Goal for Al6GaP7 (Cm): find the biaxial strain in the (010) plane at which its minimum direct gap reaches 2.703 eV, within 0.020 eV. We calculate this with mBJ in VASP 6.6.1. The crystal structures were relaxed beforehand with r2SCAN. The available settings are limited to -3, -2, -1 and 0 %, and the answer must be sought among these.

Run 1 at -1 % gives 2.582 eV.

Below target. A second run at 0 % should show the direction. It gives 2.689 eV.

That matches 2.703 eV within the tolerance. Search finished.